# Searching films with (11-20) faces for a given ionisation energy

This search looks for a crystal with an ionisation energy of 6.66 eV, within 0.10 eV, among 13 films with (11-20) faces. The ionisation energy is calculated with r2SCAN in the unnamed plane-wave code, one candidate at a time.

The following table lists the band gap of each candidate. These values come from earlier calculations.

\begin{tabular}{lrrr}
\hline
candidate & crystal structure & film & band gap (eV) \\
\hline
Ga2In3As5(11-20) & R3m & 6.3 Å & 0.688 \\
AlGa2SbAs2(11-20) & P3m1 & 4.1 Å & 1.813 \\
Y2ScGaN4(11-20) & R3m & 6.6 Å & 1.584 \\
Zn2Cd2SeS3(11-20) & R3m & 8.0 Å & 2.243 \\
In5Sb2P3(11-20) & R3m & 6.5 Å & 0.746 \\
GaSb(11-20) & wurtzite & 6.4 Å & 0.740 \\
MgSe(11-20) & wurtzite & 4.2 Å & 3.730 \\
SnGeSiC(11-20) & R3m & 3.8 Å & 1.062 \\
BP(11-20) & wurtzite & 9.5 Å & 1.411 \\
BN(11-20) & wurtzite & 10.2 Å & 4.603 \\
InAgO2(11-20) & R-3m & 9.8 Å & 0.826 \\
Sc2SeC(11-20) & R3m & 7.6 Å & 1.214 \\
Zn2Cd3Te3S2(11-20) & R3m & 8.5 Å & 1.959 \\
\hline
\end{tabular}

Earlier results cover films with (11-20) faces. They show that a larger band gap mostly comes with a higher ionisation energy. The workflow uses this to pick candidates.

The first calculation is for GaSb(11-20). The ionisation energy is 5.17 eV.

The target is higher than this result. The next choice is Zn2Cd2SeS3(11-20), whose band gap is larger, at 2.243 eV. It gives 6.18 eV.

This result is too low. The next candidate therefore has a larger band gap. It is MgSe(11-20), with a band gap of 3.730 eV. Its result is 6.67 eV.

The target of 6.66 eV is met by this crystal. The search stops after three runs.